The task is to find, among 9 crystals of two elements, a crystal whose band gap is 3.389 eV to within 0.100 eV. Candidates are computed one by one with WC in ABINIT. We take the structures as relaxed with rev-vdW-DF2, a separate method from the one behind the tabulated values.

As a guide, the following table lists the mean atomic mass of each candidate, which is known beforehand.

| candidate | structure | mean atomic mass (u) |
|---|---|---|
| CuO | rock salt | 39.77 |
| BrF3 | Cmc2_1 | 34.22 |
| IF3 | Cmc2_1 | 45.97 |
| BN | P6_3/mmc | 12.41 |
| BN | P-6m2 | 12.41 |
| ClF3 | Cmc2_1 | 23.11 |
| CuO | P4/nmm | 39.77 |
| SnSe | rock salt | 98.84 |
| CuO | wurtzite | 39.77 |

Earlier results for crystals of two elements show that those with a higher mean atomic mass mostly have a smaller band gap. This guides the choice of the next candidate. Our first choice is CuO (wurtzite). Its band gap is 0.000 eV. The value is below the target, so we turn to a crystal with a lower mean atomic mass. For BN (P6_3/mmc), at 12.41 u, the result is 3.436 eV. This is the crystal we were looking for, and the search ends here.